For 8 crystals that contain silicon, EV93 calculations in VASP determine the effective electron mass one crystal at a time until one matches 0.30 mₑ within 0.01 mₑ. The calculations start from structures already relaxed with HSE06.

Each candidate already has a band gap from earlier calculations. The table collects these values.

```
candidate	band gap (eV)
SiO2 (P6_3/mmc)	5.43
Si3SnO8 (P3m1)	3.51
Y2CdSiO6 (R-3)	4.04
SnSiO4 (P6_3mc)	3.33
Lu2CdSiO6 (R-3)	3.61
SiSn3O8 (P3m1)	2.31
In2CdSiO6 (R-3)	1.70
SiC (P3m1)	1.93
```

Among crystals that contain silicon, a larger band gap mostly goes with a larger effective electron mass, according to earlier results. The search uses this to pick candidates.

The search begins with Y2CdSiO6, which gives 0.50 mₑ.

The result exceeds the target. We pick SiSn3O8, with a smaller band gap of 2.31 eV, and obtain 0.39 mₑ.

That is too high, so the next candidate has a smaller band gap: In2CdSiO6, at 1.70 eV. It gives 0.23 mₑ.

A linear estimate from the last two results places the target near a band gap of 1.97 eV. The closest remaining candidate is SiC, at 1.93 eV, which yields 0.36 mₑ.

The search ends without a match. The results so far and the rule that guides the search indicate that the wanted crystal should have a band gap between 1.70 eV and 1.93 eV, but no untried candidate falls in that range. The closest result is that of SiC, at 0.36 mₑ.